## The minimum direct gap of LuH3O3 (P6_3) as a function of biaxial strain in the (11-20) plane

For LuH3O3 (P6_3), the biaxial strain in the (11-20) plane is sought at which the minimum direct gap comes to 3.884 eV, with a tolerance of 0.010 eV. Each run uses PBEsol as implemented in ABINIT. The available runs are restricted to the settings -3, -1.5, 0, +1.5 and +3 %.

The initial run is made at 0 % and gives 3.822 eV. The value is too low, but one run alone does not indicate the direction of change, so a second run follows at +3 %, giving 3.696 eV. A linear estimate from the last two runs places the target near -1.5 %. The closest setting available, -1.5 %, yields 3.880 eV. This lies within the tolerance, and the search is complete after three runs.